### Minimum direct gap across a set of crystals that contain sulfur

Which of 10 crystals that contain sulfur has a minimum direct gap of 0.555 eV, within 0.030 eV? The minimum direct gap is calculated with r2SCAN+D3(BJ) in VASP, one candidate at a time.

Values of the mean nearest-neighbour distance for all candidates were available from earlier calculations and are collected below.

| candidate | mean nearest-neighbour distance (Å) |
|---|---|
| GeSn3Se4S4 (P-3m1) | 2.5976 |
| WMoTeS3 (Cm) | 2.4520 |
| Al4Se3S (P3m1) | 2.4074 |
| W2TeSeS2 (P3m1) | 2.4859 |
| Bi3SbTe4S2 (Cm) | 2.9349 |
| W4Se7S (P3m1) | 2.5103 |
| TiSnS4 (P3m1) | 2.4935 |
| K2Hg3Pb2S8 (C2) | 2.5305 |
| Sb4Te2Se3S (Cm) | 2.8408 |
| SnSeS (P2_1/m) | 2.6158 |

Since earlier results for crystals that contain sulfur mostly pair a larger mean nearest-neighbour distance with a smaller minimum direct gap, the candidates are chosen accordingly. Starting with Sb4Te2Se3S, the result is 0.611 eV. The value is too high, so we turn to Bi3SbTe4S2, whose mean nearest-neighbour distance is larger at 2.9349 Å. Its result is 0.555 eV. With a result inside the tolerance, this is the crystal sought, found after two runs.